Which of 12 crystals of two elements has a density of 4.7 g/cm³, within 0.4 g/cm³? We calculate the density for one candidate at a time. Each run uses PET-OMAD-S in UPET.

The table below lists the candidates with their known mean atomic mass.

```
candidate,structure,mean atomic mass (u)
CaGe2,R-3m,61.78
MgAg2,Cmcm,80.02
Ta3Be2,P4/mbm,112.17
In2O3,R-3m,55.53
SrCa2,C2/c,55.93
SbTe,P-3m1,124.68
MgNb3,Cu3Au type,75.76
SiGe,Cc,50.36
SiGe3,R-3m,61.49
Nb3Ag,Fm-3m,96.65
NbW,I4_1/amd,138.37
PdSi,Pnma,67.25
```

The choice is guided by earlier results for crystals of two elements. In those, the mean atomic mass and the density mostly increase together. A higher mean atomic mass therefore points to a higher density.

We begin with NbW, which gives 13.9 g/cm³.

The last result is too high. We therefore try PdSi, whose mean atomic mass of 67.25 u is lower. This gives 7.7 g/cm³.

The result is above the target. The next candidate should have a lower mean atomic mass. We take In2O3, whose mean atomic mass is 55.53 u. It gives 3.5 g/cm³.

A linear estimate from the last two results points to a mean atomic mass near 58.88 u. The closest remaining candidate is SiGe3 (61.49 u). The result is 4.6 g/cm³.

This is the crystal we were looking for. The search stops here.